## Search for a target formation energy among crystals that contain lanthanum

For 11 crystals that contain lanthanum, the question is which one reaches a formation energy of -3.201 eV/atom within 0.100 eV/atom. One candidate after another is calculated with PBE, using VASP.

Earlier calculations give the volume per atom of each candidate, as listed below.

\begin{tabular}{lrr}
\hline
candidate & structure & volume per atom (Å³) \\
\hline
Sr2LaTaAs4 & C2/m & 26.7 \\
Li2LaAl & Heusler & 21.3 \\
La3Ni13B2 & P6/mmm & 13.5 \\
La2MgTiO6 & P2\_1/c & 12.5 \\
CsLaCl4 & R-3m & 34.7 \\
La2NiO4 & I4/mmm & 13.5 \\
LaYTa2O8 & P2 & 13.4 \\
LaGa4Co & Pmma & 18.3 \\
LaYRu6B4 & P6/mmm & 13.5 \\
LaYSc2O6 & R32 & 13.2 \\
La4MgCo & F-43m & 29.9 \\
\hline
\end{tabular}

Guided by earlier results for crystals that contain lanthanum, in which a larger volume per atom mostly came with a higher formation energy, the search picks its candidates accordingly. For the first candidate, LaYRu6B4, the formation energy comes out as -0.421 eV/atom. The value is above the target. Moving to a smaller volume per atom, the search turns to La2MgTiO6 (12.5 Å³), which gives -3.293 eV/atom. Since its value falls within the tolerance, this crystal is the one sought.